We want to find the biaxial strain in the (0001) plane at which SiC (R3m) has a density of 3.33 g/cm³, with a tolerance of 0.01 g/cm³. To do this, we run Tersoff calculations in LAMMPS at several settings. Keep in mind that the search is limited to the settings -1.5, -0.75, 0, +0.75 and +1.5 %, because runs can only be carried out at these.

The first run, at +1.5 %, gives 3.21 g/cm³.

The result so far is too low. Since stretching a crystal usually lowers its density, the next setting should lie on the side that corrects this, so we ran +0.75 %, which gave 3.26 g/cm³.

A straight line through the last two runs reaches the target at about -0.30 %. The nearest available setting is 0 %, which gives 3.30 g/cm³.

Assuming the result changes linearly through the last two runs, the target lies at about -0.56 %. Using the nearest possible setting, -0.75 %, we obtain 3.35 g/cm³.

The search ends without a setting that meets the target. The target of 3.33 g/cm³ lies between the results for -0.75 % and 0 %, which are neighbouring settings, but neither result is within the tolerance. The closer of the two is -0.75 %, with 3.35 g/cm³. A straight line between the two results reaches the target at about -0.45 %.

The next table gathers the runs from this section in the sequence in which they were done.

```
strain (%)  density (g/cm³)
1.5                    3.21
0.75                   3.26
0                      3.30
-0.75                  3.35
```